# Selection of a crystal with a specified elastic constant C13 from crystals of space group P-6m2

The question addressed was which of 12 crystals of space group P-6m2 attains an elastic constant C13 of 86 GPa, within 6 GPa. The elastic constant C13 was calculated successively for single candidates, using PET-OMAD-S with UPET. From earlier calculations, the following values of mean nearest-neighbour distance are available for the candidates.

| candidate | mean nearest-neighbour distance (Å) |
|---|---|
| Cu2AgSn | 2.530 |
| Ti4AlInN2 | 2.273 |
| KSr2AsI2 | 3.277 |
| Nb4Se3S | 2.545 |
| WMo3N4 | 2.141 |
| KSn2AsBr2 | 3.060 |
| RbSr2AsI2 | 3.311 |
| CsSr2AsI2 | 3.336 |
| HfTiWC | 2.339 |
| ZnCu6Ge | 2.555 |
| ScTi6V | 2.831 |
| TiWN2 | 2.142 |

The selection is guided by earlier results for crystals of space group P-6m2, in which a larger mean nearest-neighbour distance mostly went with a lower elastic constant C13.

The calculations began with Nb4Se3S, whose elastic constant C13 came out as 136 GPa.

A result above the target was obtained, so ScTi6V was selected, having a larger mean nearest-neighbour distance of 2.831 Å. The calculation gave 66 GPa.

A result below the target was obtained, so ZnCu6Ge was selected, having a smaller mean nearest-neighbour distance of 2.555 Å. The calculation gave 91 GPa.

This crystal meets the tolerance and is recorded as the result of the search, which required three runs.